For LuYSi2O7 (C2), the aim is to find the strain along [010] under uniaxial stress at which the band gap comes to 5.174 eV within 0.005 eV. Calculations with RPBE, carried out in GPAW 26.7.0, settle the matter. It should be said that the structures were not relaxed in these calculations but had been relaxed beforehand with PBEsol. The calculations, however, can be carried out only at the settings 0, +0.75, +1.5 and +2.25 %, and the answer must therefore be sought among these values.

The search opens with a run at +2.25 %, which gives 5.081 eV.
Since the first run used a boundary setting and fell short of the target, there was no choice about the direction in which to proceed. The following run, with +1.5 %, gave 5.116 eV.
On a linear estimate based on the last two runs the target lies at roughly +0.26 %. Of the settings available, 0 % comes closest, and there the result is 5.172 eV.
At 0 % the value of 5.172 eV is close enough to 5.174 eV, and the search is complete after three runs.